Goal: the biaxial strain in the (0001) plane at which LaYO3 (P3m1) has a density of 6.21 g/cm³, within 0.01 g/cm³. Calculations with PBEsol in VASP. Settings other than 0, +1, +2 and +3 % cannot be run.

At 0 % the result is 6.26 g/cm³.

Because stretching a crystal usually lowers its density and the current value is too high, +1 % is tried next. It gives 6.21 g/cm³.

This lies within tolerance. No further runs are needed.